There are 13 crystals that contain oxygen to choose from. We look for one with a Young's modulus of 100.27 GPa, within 6.00 GPa, calculating one candidate at a time with MACE-MPA-0 in MACE.

For each candidate, the formation energy is already known from previous calculations. The table below shows these values.

```
candidate	structure	formation energy (eV/atom)
Hf4TiSiGeSnO16	Pmmm	-2.96
KLi2AuO2	Ama2	-1.19
PbTiO3	cubic perovskite	-2.43
Ba2TaAlO6	P4/mmm	-3.07
Li8TiSnO8	Amm2	-2.24
BaSc2SnO6	R3	-2.91
Rb2TaNbO6	Fm-3m	-2.61
Sr2NbRuO6	C2/m	-2.52
Mg2ZnGeO4	P4/mmm	-1.87
BaSrHfTiO6	P4_2/mmc	-3.38
Be2AlGa3O8	Pm	-2.44
Sc3Ga4InO12	C2/m	-2.60
Sr2TiRuO6	P4/mbm	-2.61
```

Among crystals that contain oxygen, a higher formation energy has in earlier results mostly gone together with a lower Young's modulus. The search draws on this tendency. The first candidate is Rb2TaNbO6. Its Young's modulus comes out as 277.04 GPa. The next candidate, KLi2AuO2, has a higher formation energy of -1.19 eV/atom, since the last result was too high. It gives 17.94 GPa. By a linear estimate from the last two results, the target corresponds to a formation energy near -1.64 eV/atom. The closest remaining candidate is Mg2ZnGeO4 (-1.87 eV/atom), which yields 133.61 GPa. The search ends without a match. On the results so far and the rule that guided the search, the wanted crystal should have a formation energy between -1.87 eV/atom and -1.19 eV/atom. None of the untried candidates lies in that range. The closest result was that of Mg2ZnGeO4, at 133.61 GPa.